This search finds the biaxial strain in the (001) plane for which ScAl2GaN4 (Pm) reaches a minimum direct gap of 3.288 eV, with a tolerance of 0.008 eV. Runs use PBE in VASP. Permitted settings for the runs are -1.6, -0.8, 0, +0.8 and +1.6 %. Intermediate values are not available.

The first run, at 0 %, gives 3.251 eV. The result falls short of the target. A second run at +0.8 %, to find the direction, gives 3.207 eV. A straight line through the last two runs reaches the target near -0.67 %. The nearest available setting, -0.8 %, gives 3.286 eV. The target is met within the tolerance, which ends the search.